A crystal with a Young's modulus of 51.53 GPa, to within 1.00 GPa, is to be found among 14 crystals that contain copper. Each candidate is calculated in turn with PET-OMat-S+D3(BJ) in UPET. The mean nearest-neighbour distance of each candidate, known from earlier calculations, is listed in the following table.

```json
[
  {"candidate": "ScCd2CuS4", "structure": "I-42m", "mean nearest-neighbour distance (Å)": 2.38},
  {"candidate": "GaCuI4", "structure": "C2/m", "mean nearest-neighbour distance (Å)": 2.75},
  {"candidate": "ZnInCuSe3", "structure": "Cm", "mean nearest-neighbour distance (Å)": 2.44},
  {"candidate": "K3Cr2CuO8", "structure": "P-3m1", "mean nearest-neighbour distance (Å)": 1.92},
  {"candidate": "Cu4SiCS6", "structure": "C2", "mean nearest-neighbour distance (Å)": 2.00},
  {"candidate": "CdCu2SiTe4", "structure": "Ama2", "mean nearest-neighbour distance (Å)": 2.58},
  {"candidate": "In2Cu2TeSeS2", "structure": "P1", "mean nearest-neighbour distance (Å)": 2.39},
  {"candidate": "Cu2HgSiTe4", "structure": "Ama2", "mean nearest-neighbour distance (Å)": 2.58},
  {"candidate": "ZnCdCu4Si2Se8", "structure": "Pm", "mean nearest-neighbour distance (Å)": 2.35},
  {"candidate": "Cu2HgGeTe4", "structure": "I-42m", "mean nearest-neighbour distance (Å)": 2.60},
  {"candidate": "YCuSe2", "structure": "P2_1/c", "mean nearest-neighbour distance (Å)": 2.52},
  {"candidate": "ZnAlCuSe3", "structure": "Cm", "mean nearest-neighbour distance (Å)": 2.39},
  {"candidate": "In4CuAgAs2Te4", "structure": "C222", "mean nearest-neighbour distance (Å)": 2.62},
  {"candidate": "AlGaCuAgTe4", "structure": "I-4", "mean nearest-neighbour distance (Å)": 2.60}
]
```

In the earlier results for crystals that contain copper, the Young's modulus was mostly lower for crystals whose mean nearest-neighbour distance is larger. This trend guided the order in which candidates were examined. The first candidate is Cu4SiCS6, and its Young's modulus comes out as 54.75 GPa. The last value lies above the target. Moving to a larger mean nearest-neighbour distance, ZnCdCu4Si2Se8 (2.35 Å) is calculated, and 70.70 GPa is obtained. The result for ZnCdCu4Si2Se8 has moved away from the target, against the rule of thumb, so the mean nearest-neighbour distance is not all that counts. The search is continued. Since the value is too high, a candidate with a larger mean nearest-neighbour distance is chosen. In4CuAgAs2Te4 (2.62 Å) gives 47.10 GPa. With the result too low, CdCu2SiTe4 is taken next, as its mean nearest-neighbour distance of 2.58 Å is smaller. It gives 52.43 GPa. The target of 51.53 GPa is matched within the tolerance by this crystal, and the search was closed after four runs.